Finding the biaxial strain in the (0001) plane that gives LiAlO2 (R-3m) a desired maximum zone-centre phonon frequency without LO shift

We want to find the biaxial strain in the (0001) plane at which LiAlO2 (R-3m) has a maximum zone-centre phonon frequency without LO shift of 825.83 cm⁻¹, to within 2.00 cm⁻¹, using rigid-ion Morse calculations in LAMMPS. Calculations are available only at the following settings: -1, 0, +1 and +2 %.

Starting at 0 %, the result is 848.56 cm⁻¹. This is too high, and from one run alone we cannot tell which way to go. A second run at −1 % gives 860.19 cm⁻¹. The last two runs, joined by a straight line, suggest about +2.0 %. We therefore try +2 %, the nearest available setting, which gives 826.08 cm⁻¹. Since this agrees with 825.83 cm⁻¹ within the tolerance, the search is complete after three runs.